For Mg3ZnO4 (Pm-3m), the aim is a longitudinal speed of sound of 8.38 km/s within 0.02 km/s, reached by varying the biaxial strain in the (001) plane. The runs use PBEsol in Quantum ESPRESSO. Calculations are available only at the settings -3, -2, -1 and 0 %.

A first calculation at −3 % yields 8.74 km/s. The value from the first run, made at the end of the available range, is too high. The search accordingly moves to the settings that remain on one side, beginning with −1 %, which gives 8.53 km/s. The last two runs, joined by a straight line, point to roughly +0.4 %. At 0 %, the closest setting that can be used, the result is 8.39 km/s. The result therefore matches the target of 8.38 km/s within the tolerance, and no further runs are needed.